Screening crystals that contain nickel for a target mean nearest-neighbour distance

We look among 12 crystals that contain nickel for one with a mean nearest-neighbour distance of 2.126 Å, within 0.010 Å. The mean nearest-neighbour distance is calculated for one candidate at a time, with PW91 in SIESTA. The known mean atomic masses of the candidates are as follows.

```
candidate          mean atomic mass (u)
InNiCuPd (F-43m)                  85.87
K2NiO2 (I4/mmm)                   33.78
NiRu3Si3Ge (Pm)                   64.85
Co2Ni2Si3Ge (Pm)                  49.02
Al2Ni (I4/mmm)                    37.55
Ni4CuAuSn2 (R-3m)                 91.59
CoNiSi4 (R-3m)                    38.33
NiRu3Si8 (Cmmm)                   48.88
NiSb (NiAs type)                  90.23
NiPd3Si3Ge (Pm)                   66.85
Ni4CuPdSn2 (R-3m)                 80.27
NbNi3 (Pmmn)                      67.25
```

The choice follows a trend from earlier results for crystals that contain nickel: where the mean atomic mass is higher, the mean nearest-neighbour distance is mostly larger.

For Al2Ni, the first candidate, the mean nearest-neighbour distance is 2.545 Å. This is too high, so a crystal with a lower mean atomic mass is next: K2NiO2, with 33.78 u. It gives 2.130 Å. It meets the target within the tolerance. The search ends after two runs.